For BaCl2 (Pnma), the share of Cl replaced by I giving an electronic permittivity of 3.5 within 0.1 is located with LDA calculations in the unnamed code. Calculations are available only at 0, 12.5, 62.5, 87.5 and 100 %.

The calculation at 12.5 % comes first and gives 3.7. The value is too high. Since a single run gives no direction, a second run follows at 62.5 %, giving 4.3. Reversing direction, the run at 0 % gives 3.5, as the last step had moved away from the target. This is within tolerance of the target, and the search ends.

Below, each run is listed in the order in which it was carried out.

<table>
<tr><th>share replaced (%)</th><th>electronic relative permittivity</th></tr>
<tr><td>12.5</td><td>3.7</td></tr>
<tr><td>62.5</td><td>4.3</td></tr>
<tr><td>0</td><td>3.5</td></tr>
</table>